### Finding the right minimum direct gap among crystals of three elements

The goal was to find, among 11 crystals of three elements, a crystal with a minimum direct gap of 4.77 eV, give or take 0.20 eV. Candidates were calculated one by one with PBE in GPAW. Before these calculations, the crystal structures had been relaxed with PBEsol. The mean atomic mass was already known for every candidate, as the table below lists.

```
candidate,mean atomic mass (u)
HfSi2N4 (R3m),42
Mg3CdO4 (Pm-3m),31
SiSnS4 (I-4),46
Si5GeN8 (Pm),23
BaNaP (P-62m),64
ZnPbS2 (Cm),84
BPC2 (Pmm2),16
NaBF4 (Cmcm),18
Si2SnC3 (Imm2),35
NbAlO4 (P-4m2),31
Mg4H7F (Amm2),10
```

For crystals of three elements, earlier results suggested that a higher mean atomic mass usually meant a smaller minimum direct gap, so the search followed that lead.

BaNaP was calculated first. Its minimum direct gap came to 0.83 eV.

That was too low, so the next candidate had a lower mean atomic mass: Si5GeN8, with 23 u. It gave 4.27 eV.

Since the value was below the target, BPC2 was tried next, with a lower mean atomic mass of 16 u. The result was 0.90 eV.

BPC2 went against the rule of thumb and moved the result away from the target. Other factors besides the mean atomic mass were at work, and the search continued. With the result too low, the next pick was Mg4H7F, whose mean atomic mass was lower at 10 u. It gave 4.82 eV.

That was close enough to 4.77 eV, so this crystal was the one the search had been looking for. It took four runs.